**Finding the share of Zn replaced by Mg that gives ZnO (wurtzite) a chosen Poisson's ratio**

We look for the share of Zn replaced by Mg that brings the Poisson's ratio of ZnO (wurtzite) to 0.356, with a tolerance of 0.002, using PET-OMAD-S calculations in UPET. The runs are restricted to 0, 25, 50, 75 and 100 %, and no other settings can be used.

The first calculation is made at 75 % and gives 0.349.

This is too low. With only one run it is not clear which way to go, so a second run is made at 25 %. It gives 0.365.

A straight line through the last two runs reaches the target at about 53 %. The nearest available setting is 50 %, which gives 0.356.

The run at 50 % gives 0.356, close enough to 0.356. The search is complete after three runs.